The task: find the biaxial strain in the (111) plane at which OsSi (P2_13) has a density of 13.77 g/cm³, within 0.04 g/cm³. We use MACE-MPA-0 in MACE 0.3.16 for each run. The calculations can be done at -2, -1, 0, +1 and +2 %. No other settings are available.

Our first setting is -2 %. It gives 13.89 g/cm³. With the value too high, we look to what we know: stretching a crystal usually lowers its density. This points to -1 %, which gives 13.70 g/cm³. The target of 13.77 g/cm³ is bracketed by -2 % and -1 %, which are neighbouring settings. Both results still fall outside the tolerance. We report -1 % as the closest, with 13.70 g/cm³. If we draw a straight line between the two results, the target sits at about -1.4 %.